We searched for the biaxial strain in the (0001) plane that brought the density of CuSe (P6_3/mmc) to 6.51 g/cm³, to within 0.02 g/cm³, using LDA calculations in VASP. Only a fixed set of settings was available for the simulations: -2.4, -1.2, 0, +1.2 and +2.4 %.

Starting at +2.4 %, the calculation returned 6.04 g/cm³. The value so far was too low. Since stretching a crystal usually lowers its density, the next run used +1.2 %, which gave 6.16 g/cm³.

A straight line through the last two runs reached the target at about -2.3 %. The nearest available setting was -2.4 %, which gave 6.51 g/cm³. With that, the target of 6.51 g/cm³ was met, and the search stopped.